The film height of AlAuSe2 (single layer) as a function of biaxial strain in its plane

I looked for the biaxial strain in its plane at which AlAuSe2 (single layer) has a film height of 3.130 Å, allowing 0.006 Å either way, and used RPBE in VASP for every run. The available settings are 0, +0.75, +1.5 and +3 %. No runs are possible between or beyond these values.

I began with a run at 0 % and got 3.249 Å. Starting from the extreme setting gave a result above the target, so there was only one direction left to go. I moved to +1.5 %, and the result was 3.187 Å.

The last two runs put the target at about +2.88 % on a straight line. At +3 %, the nearest available setting, I got 3.127 Å. Since this lies within the tolerance, no further runs were needed. The search took three runs in total.